Take 10 crystals of two elements. We look for a cohesive energy of 3.61 eV/atom, with a tolerance of 0.10 eV/atom. We calculate one crystal after another with r2SCAN in VASP. The geometries were fixed in advance. They had been relaxed with AFQMC.

One thing is known in advance: the mean atomic mass. This table gives it for each candidate.

```
candidate     structure  mean atomic mass (u)
SnC         zinc blende                  65.4
BeO           rock salt                  12.5
Be2C       antifluorite                  10.0
MgO           rock salt                  20.2
CdTe        zinc blende                 120.0
ZnS         zinc blende                  48.7
SiC         zinc blende                  20.0
MgO           CsCl type                  20.2
MgO         zinc blende                  20.2
GeC         zinc blende                  42.3
```

Earlier results give us a hint for crystals of two elements. Those with a higher mean atomic mass mostly have a lower cohesive energy. We let this guide the choice.

Take MgO (zinc blende) first. It gives 5.09 eV/atom. The value is above the target. Next comes a crystal with a higher mean atomic mass: SnC, at 65.4 u. Its result is 4.65 eV/atom. Above target. We go to CdTe, with its higher mean atomic mass of 120.0 u, and get 2.24 eV/atom. Look at the window first. By our rule and the results, the mean atomic mass we want sits between 65.4 u and 120.0 u. Now look at what is left to try. Nothing untried lands between those two values. The nearest result came from SnC, with 4.65 eV/atom.